# Finding the biaxial strain in the (0001) plane that gives TiSn3Se4S4 (P3m1) a chosen minimum direct gap

For TiSn3Se4S4 (P3m1), the question is at which biaxial strain in the (0001) plane the minimum direct gap reaches 0.873 eV, within 0.010 eV. Calculations with GLLB-SC in GPAW 26.7.0 answer it one run at a time. The atomic positions and cell shapes come from an earlier relaxation with PBE+D3(BJ), a different method from the one used for the values themselves. It helps to keep in mind that the calculations cover just -1.5, -0.75, 0, +0.75 and +1.5 %, and nothing beyond these settings.

We begin at +0.75 %, which gives 0.927 eV. The value is above the target, but from one run we cannot yet tell which way the setting should change. A second run at +1.5 % gives 0.954 eV. A linear estimate from the last two runs puts the target near -0.75 %. The nearest setting we can use is -0.75 %, and it yields 0.791 eV. Since the runs at -0.75 % and +0.75 % bracket the target, we try 0 %, which lies between them, and get 0.872 eV. The value now falls within the accepted range around the target, so the search is complete after four runs.